**Strain along [010] under uniaxial stress and the volume per atom of Si2Ge3Sn (Imm2): locating a target value**

The task is to find the strain along [010] under uniaxial stress at which Si2Ge3Sn (Imm2) has a volume per atom of 24.22 Å³. A deviation of 0.02 Å³ is allowed. Each run is a calculation with GFN1-xTB, done in tblite. Calculations are available only at -3, -2, -1 and 0 %.

The first run is at 0 %. It gives 24.43 Å³. We have a value that is too high. It is known that stretching a crystal usually gives it more volume. This points to -2 % as the next setting. That run gives 24.22 Å³. This meets the target of 24.22 Å³ within the tolerance. The search took two runs.